We set out to find which biaxial strain in the (001) plane gives NbWMoSi6 (Fmm2) a strain normal to the plane of −0.745 %, within 0.070 %, by calculating with PET-MAD-S 1.6 in UPET. The choice is limited, as the calculations can be carried out only at -2.4, -1.2, +1.2 and +2.4 %.

The opening run is made at −1.2 % and returns 0.354 %. Because a crystal that is stretched in a plane usually gets thinner across it, a value that is too high points towards +1.2 %. Running that setting yields −0.366 %. The linear estimate from the two latest runs is about +2.5 %. Running at +2.4 %, the nearest possible setting, gives −0.716 %. The search is over: the run at +2.4 % gives −0.716 %, which meets the target of −0.745 %. It took three runs.

The full sequence of calculations, as described above, is set out in the table below.

```
strain (%)	normal strain (%)
-1.2	0.354
1.2	-0.366
2.4	-0.716
```